The target was a volume per atom of 22.6 Å³ for Al2AsP (R3m), within 0.1 Å³, reached by varying the biaxial strain in the (0001) plane. The calculations used PBEsol in Quantum ESPRESSO. Runs were possible only at 0, +1, +2 and +3 %.

At +1 %, the first run gave 21.9 Å³. The last value came out too low. As stretching a crystal usually gives it more volume, the appropriate side was clear, and +3 % produced 22.6 Å³. That met the target of 22.6 Å³ within the tolerance, which closed the search.